Using PET-OMat-S in UPET, we calculate the shear modulus of 10 crystals of space group P1 that contain phosphorus one after the other until one reaches 33.48 GPa within 1.00 GPa.

The following table gives, for every candidate, the formation energy known from earlier calculations.

```
candidate      formation energy (eV/atom)
Ga4In2As3P3                       -0.3089
PtPb3P2                           -0.0112
GaIn5As2P4                        -0.2478
NaAgBi2P4Se12                     -0.2574
Al5Ga2InAs2P6                     -0.4842
Ta3Nb3P2N4                        -0.7730
AlGa3Sb2P6                        -0.1708
Mg2AsP7                           -0.3052
Al2Ga4As3P3                       -0.4250
Al7SbAs3P3                        -0.4790
```

The choice of the next candidate follows a trend seen in earlier results for crystals of space group P1 that contain phosphorus: a higher formation energy mostly comes with a lower shear modulus.

For PtPb3P2, our first candidate, the calculation yields 15.67 GPa.

The value lies below the target. We therefore choose AlGa3Sb2P6, with a lower formation energy of -0.1708 eV/atom, and obtain 33.38 GPa.

This is the crystal the search looks for, and the search ends after two runs.